## Steering MnFe2Ni5 (C222) towards a target volume per atom through the biaxial strain in the (001) plane

We set out to find which biaxial strain in the (001) plane gives MnFe2Ni5 (C222) a volume per atom of 11.41 Å³, within 0.02 Å³, by calculating with MEAM in LAMMPS. Any answer has to come from a short list, since runs are available at 0, +1, +2 and +3 % and nowhere in between.

At +2 %, the starting point, the result is 11.71 Å³. Because stretching a crystal usually gives it more volume, a value that is too high points towards +1 %. Running that setting yields 11.56 Å³.

A linear estimate from the last two runs points to roughly 0.0 %, so the next run is at 0 %, the nearest available, giving 11.41 Å³. That is within the tolerance, so the search stops here.